Which of 12 crystals that contain zirconium has an elastic constant C11 of 180.14 GPa, within 10.00 GPa? To answer this, PET-OMat-S calculations are run in UPET on one candidate after another.

Earlier calculations provide the volume per atom of each candidate, and the table below summarises them.

| candidate | structure | volume per atom (Å³) |
|---|---|---|
| Zr3Hf2Al | R32 | 21.8 |
| CaZrNi6B | P4mm | 12.9 |
| ZrTi3NbN5 | I4mm | 10.5 |
| ZrZn3 | Cu3Au type | 16.9 |
| ZrAg3B2 | P6/mmm | 14.7 |
| CaZrPt4 | F-43m | 18.2 |
| Zr2HfGa | Heusler | 20.6 |
| ZrCoRuSi2 | I-4m2 | 14.7 |
| Zr2BC | P-3m1 | 13.8 |
| ZrTa6C7 | R-3m | 11.4 |
| ZrTi4V2N7 | R3m | 9.7 |
| ZrTiAs2 | P-6m2 | 19.0 |

The choice was guided by a trend seen in earlier results for crystals that contain zirconium, namely that a larger volume per atom mostly comes with a lower elastic constant C11. Starting with ZrTi3NbN5, the calculated elastic constant C11 is 445.58 GPa. The value exceeds the target, and the search therefore moves to a larger volume per atom. For CaZrPt4, with a volume per atom of 18.2 Å³, the result is 242.79 GPa. By a linear estimate from the last two runs, the target lies at a volume per atom of about 20.6 Å³. The calculation for the nearest remaining candidate, Zr2HfGa with 20.6 Å³, gives 85.44 GPa. A straight line through the last two results puts the target at a volume per atom of about 19.2 Å³. Of the remaining candidates, ZrTiAs2 comes nearest, with 19.0 Å³, and it gives 173.35 GPa. This crystal is therefore the one that was sought, found after four runs.